Calculations with PET-OMat-S in UPET 0.3.1 are used to locate the biaxial strain in the (001) plane at which the mean nearest-neighbour distance of MgZn2O3 (Cm) reaches 2.012 Å to within 0.002 Å. Runs are limited to -2, -1, 0, +1 and +2 %, and no intermediate settings are available.

A first calculation is made at -1 % and gives 1.988 Å. So far the value is too low. It is known that stretching a crystal usually moves its atoms apart. The search therefore moves to +1 %, which gives 2.004 Å. The last two results define a straight line that meets the target at about +2.0 %. At +2 %, the nearest setting available, the value is 2.012 Å. This lies within the tolerance, and the search is complete after three runs in total.